At which strain along [111] under uniaxial stress does BaZrO3 (cubic perovskite) reach a maximum zone-centre phonon frequency without LO shift of 497.3 cm⁻¹, within 0.6 cm⁻¹? PBEsol calculations in VASP answer this. The calculations can be run at -2.4, -1.2, 0, +1.2 and +2.4 % and at no other setting.

Start at 0 %, which gives 500.3 cm⁻¹. Too high, but which way to go is not yet known. At -1.2 %: 510.0 cm⁻¹. Wrong direction, so the next run goes to the other side, at +1.2 %: 499.1 cm⁻¹. Not far enough yet. Further on, at +2.4 %, the result is 497.5 cm⁻¹. The target of 497.3 cm⁻¹ is met within the tolerance, and the search stops here.